For Si2GeO6 (C222), we want to find the pressure at which the change in volume per atom comes to -4.96 %, within 0.20 %. We answer this with calculations using PET-OMat-S+D3(BJ) in UPET 0.3.1. Only the following settings are open to us for calculations: 2, 4, 6 and 8 GPa. Any answer must come from one of these.

Our first calculation is at 8 GPa, and the result is -6.69 %. A value that is too low at an extreme setting narrows the search a good deal: only the settings on one side are left. Following this, we move on to 4 GPa. The calculation gives -3.39 %. The last two runs define a straight line, and that line reaches the target near 5.9 GPa. The closest setting on offer is 6 GPa. It gives -5.00 %. This run, at 6 GPa, gives -5.00 % and so meets the target. We are done after three runs.